The search covers 11 crystals that contain zinc, with the aim of finding a formation energy of -0.36 eV/atom (tolerance 0.05 eV/atom). Candidates were calculated one after another with r2SCAN in the unnamed plane-wave code. The candidates and their mean nearest-neighbour distances, as obtained in earlier calculations, are as follows.

| candidate | mean nearest-neighbour distance (Å) |
|---|---|
| Zn3CdSeS3 (R3m) | 2.386 |
| ZnCdGeO4 (Pmma) | 1.946 |
| Zr2TiZn (P4/mmm) | 2.942 |
| ZnGa2CdCu2S6 (P1) | 2.300 |
| MgZnIN (R3m) | 2.393 |
| Zn2NiO3 (P-3m1) | 2.113 |
| Zn6As3P (R-3m) | 2.476 |
| ZnHgTeSe (P3m1) | 2.609 |
| ZnPb3Te4 (P-43m) | 2.860 |
| ZrTi2Zn3N6 (P31m) | 1.990 |
| MgZn2Sn3O6 (P3m1) | 2.054 |

For crystals that contain zinc, earlier results indicate that the formation energy tends to be higher when the mean nearest-neighbour distance is larger. This was used to select the next candidate.

1. The search starts with ZnGa2CdCu2S6, which gives -0.76 eV/atom.
2. This is below the target, so a crystal with a larger mean nearest-neighbour distance was chosen next: ZnHgTeSe, whose mean nearest-neighbour distance is 2.609 Å. It gives -0.39 eV/atom.

This crystal is the one sought, and the search ends after two runs.